At which pressure does the lattice parameter a of LiAuO (Fddd) reach 7.5814 Å, within 0.0060 Å? Calculations with PBE in VASP 6.6.1 answer this. Runs are possible only at 0, 5, 10, 15 and 20 GPa.

The calculation at 20 GPa comes first. It gives 7.7045 Å. Run one used an end setting and came out too high. That leaves settings on one side only. Next is 10 GPa, which gives 7.6444 Å. Draw a straight line through the last two results. It meets the target near -0.5 GPa. So the next run is at 0 GPa, which gives 7.5820 Å. The value lies within the tolerance, so we stop.